Which of 8 bismuth-doped crystals has a substitution energy of 1.33 eV, within 0.10 eV? The substitution energy is calculated with PBE in the unnamed code, one candidate at a time.

Earlier calculations give the distance to the site's neighbours of each candidate, listed below.

```json
[
  {"candidate": "Ti3SnS8", "crystal structure": "–", "defect": "Bi-doped, sheet, cell of 36 atoms", "mean distance to neighbours (Å)": 2.7486},
  {"candidate": "TeSe5", "crystal structure": "P1", "defect": "Bi-doped, cell of 30 atoms", "mean distance to neighbours (Å)": 2.7563},
  {"candidate": "HfTiNi2Sn2", "crystal structure": "Pmn2_1", "defect": "Bi-doped, cell of 24 atoms", "mean distance to neighbours (Å)": 2.9072},
  {"candidate": "Y2Ge2O7", "crystal structure": "Fd-3m", "defect": "Bi-doped, cell of 44 atoms", "mean distance to neighbours (Å)": 2.1987},
  {"candidate": "Zn3Cd8HgSe10S2", "crystal structure": "P1", "defect": "Bi-doped, cell of 24 atoms", "mean distance to neighbours (Å)": 2.7827},
  {"candidate": "WSiC2", "crystal structure": "P6_3mc", "defect": "Bi-doped, cell of 32 atoms", "mean distance to neighbours (Å)": 2.2896},
  {"candidate": "FeSb3", "crystal structure": "Im-3", "defect": "Bi-doped, cell of 32 atoms", "mean distance to neighbours (Å)": 2.6201},
  {"candidate": "SiGeO4", "crystal structure": "P2_1/c", "defect": "Bi-doped, cell of 48 atoms", "mean distance to neighbours (Å)": 2.1463}
]
```

Earlier results for bismuth-doped crystals show that those with a larger distance to the site's neighbours mostly have a lower substitution energy. This trend guides the choice of candidates, and it applies only to bismuth-doped crystals.

Starting with Bi-doped WSiC2, the calculated substitution energy is 3.74 eV.

The next candidate, Bi-doped TeSe5, has a larger distance to the site's neighbours of 2.7563 Å and gives 0.11 eV.

By linear estimate from the last two results, the target lies near a distance to the site's neighbours of 2.5994 Å. The closest remaining candidate, Bi-doped FeSb3 at 2.6201 Å, gives 0.37 eV.

No untried candidate has a distance to the site's neighbours between 2.2896 Å and 2.6201 Å, the interval indicated by the search rule and the results obtained. The search stopped after three runs. Closest value: 0.37 eV, for Bi-doped FeSb3.